### Screening crystals that contain antimony for a target mean nearest-neighbour distance

The search is for a crystal among 11 crystals that contain antimony whose mean nearest-neighbour distance is 2.48 Å within 0.02 Å. Calculations with PBE+D3(BJ) in GPAW are done for one candidate at a time. For each candidate, the mean atomic mass is already available:

\begin{tabular}{lrr}
\hline
candidate & structure & mean atomic mass (u) \\
\hline
Al3SbAs2 & Imm2 & 59 \\
SbI3Cl8 & P-1 & 66 \\
SbSI & P2\_1/m & 94 \\
Cd2Sb2Te5 & P-3m1 & 123 \\
Bi4Sb4Te3Se3S6 & Pm & 107 \\
Al4SbAsP2 & Pmm2 & 46 \\
VSbSe4 & P-6m2 & 81 \\
SbSe3 & P4/mmm & 90 \\
InSbTe2Se & Cm & 114 \\
In3Sb3Te8Se & Cm & 121 \\
AlGa3Sb2P2 & Amm2 & 68 \\
\hline
\end{tabular}

Previous results on crystals that contain antimony were used as a guide. For these, a higher mean atomic mass has mostly been accompanied by a larger mean nearest-neighbour distance.

The first candidate is In3Sb3Te8Se, for which a mean nearest-neighbour distance of 2.92 Å is obtained. This is too high, so a crystal with a lower mean atomic mass is taken next: SbI3Cl8, with a mean atomic mass of 66 u. It gives 2.45 Å. From a straight line through the two most recent results, a mean atomic mass of about 70 u is expected to meet the target. AlGa3Sb2P2, with 68 u, is nearest among those left and yields 2.47 Å. This crystal is thus the one that was sought, found after three runs.